Which of 12 crystals of three elements has a minimum direct gap of 1.413 eV, within 0.100 eV? Candidates are calculated one after another with HSE06, run in PySCF 2.15.1. Prior to these calculations, all structures had been relaxed with PBE.

Each candidate's mean atomic mass is known from the start. The values are as follows.

| candidate | mean atomic mass (u) |
|---|---|
| Al2CS (P3m1) | 24.5 |
| Ag3I2Br (P-3m1) | 109.6 |
| AlGa2Sb3 (P3m1) | 88.6 |
| Al3InN4 (P-43m) | 31.5 |
| SnSiO4 (F-43m) | 35.1 |
| TaCu3Te4 (P-43m) | 110.2 |
| Pb2TeSe (P3m1) | 155.2 |
| Ga2AsP (P3m1) | 61.3 |
| GaAl3N4 (Pmm2) | 25.8 |
| Al2AsP (P3m1) | 40.0 |
| AlBP2 (P3m1) | 24.9 |
| PbTiO3 (cubic perovskite) | 60.6 |

Previous results for crystals of three elements indicate that a higher mean atomic mass mostly comes with a smaller minimum direct gap. Candidates were chosen with this in mind.

The search starts with AlGa2Sb3, for which a minimum direct gap of 0.622 eV is obtained. The result is too low, so a crystal with a lower mean atomic mass is taken next: Ga2AsP, with 61.3 u. It gives 1.349 eV. This crystal matches the target, so the search is stopped. Total: two runs.